Screening of crystals that contain indium by band gap

This search looked among 11 crystals that contain indium for one with a band gap of 0.420 eV, within 0.040 eV, calculating one candidate after another with PBE in SIESTA 5.4.2. Values of the formation energy from earlier calculations are given below for all candidates.

```
candidate     structure  formation energy (eV/atom)
GaIn5As6             Cm                      −0.277
InCu3O2            Pmma                      −0.354
Sc2Al3InN6         Amm2                      −1.213
Lu2ScInN4         I-4m2                      −1.459
LaGaIn2O6            R3                      −2.059
Y3Sc3InN7           R3m                      −1.694
Y6ScInN8           C2/m                      −1.691
YGa2InN4             Cm                      −0.462
Al3Ga2InP2N4         Cm                      −0.544
Ba3SrIn4O10          P1                      −2.213
In3Co2Ni          P-3m1                       0.132
```

The choice was guided by earlier results for crystals that contain indium, in which a higher formation energy mostly went with a smaller band gap.

The calculation for YGa2InN4, taken first, gave 0.574 eV. Being too high, the result pointed to a higher formation energy. GaIn5As6 (−0.277 eV/atom) was calculated next and gave 0.000 eV. Drawing a straight line through the last two results gave a formation energy of about −0.412 eV/atom. InCu3O2, at −0.354 eV/atom, was closest among those left and gave 0.000 eV. No untried candidate was found with a formation energy between −0.462 eV/atom and −0.354 eV/atom, the range in which the results and the search rule placed the wanted crystal. The nearest value recorded was 0.574 eV, for YGa2InN4. The search was closed at that point.